Target: a basal-plane product of resistivity and mean free path of 9.1 ×10⁻¹⁶ Ω m² for PdSb (NiAs type), within 0.1 ×10⁻¹⁶ Ω m². The setting varied is biaxial strain in the (0001) plane, and the basal-plane product of resistivity and mean free path is calculated with PBEsol using VASP. Runs are available only at 0, +1, +2 and +3 %.

Run 1 was made at +2 % and gave 9.4 ×10⁻¹⁶ Ω m². Since the value is too high and the direction is not yet known, a second run was made at +3 %. It gives 9.1 ×10⁻¹⁶ Ω m². The result meets the target (9.1 ×10⁻¹⁶ Ω m²) within tolerance. Search complete.